Aim of this experiment: find, among 10 crystals of space group Aem2 that contain arsenic, one with a lattice parameter b of 8.3552 Å (tolerance 0.0300 Å). Method: PBEsol in VASP, one candidate after the other.

Each candidate is listed below with its mean atomic mass, which is known in advance.

\begin{tabular}{lr}
\hline
candidate & mean atomic mass (u) \\
\hline
CdSnAs2 & 95.24 \\
GaIn3Sb3As & 106.80 \\
CdGeAs2 & 83.72 \\
Al2Ga2SbAs2P & 62.00 \\
MgGa2SiAs4 & 61.44 \\
CdPbAs2 & 117.36 \\
CdSiAs2 & 72.58 \\
Al4SbAs2P & 51.31 \\
MgIn2SnAs4 & 84.04 \\
GaInAs2 & 83.60 \\
\hline
\end{tabular}

Among crystals of space group Aem2 that contain arsenic, a higher mean atomic mass mostly goes with a larger lattice parameter b, as earlier results show. We use this to choose which candidate to calculate. We start with GaIn3Sb3As and obtain a lattice parameter b of 8.9293 Å. We are above the target and go to a lower mean atomic mass: the calculation for CdSiAs2, with a mean atomic mass of 72.58 u, yields 8.2015 Å. Joining the two latest results by a straight line, we expect the target near a mean atomic mass of 79.81 u. We take GaInAs2, whose mean atomic mass of 83.60 u is nearest, and obtain 8.3047 Å. From a linear estimate through the two most recent results, the target should lie at a mean atomic mass of about 88.99 u. The next candidate is MgIn2SnAs4, with 84.04 u, and it gives 8.5709 Å. The value exceeds the target. A candidate with a lower mean atomic mass is CdGeAs2 (83.72 u), and its result is 8.3524 Å. That meets the target of 8.3552 Å, so the search stops with this crystal.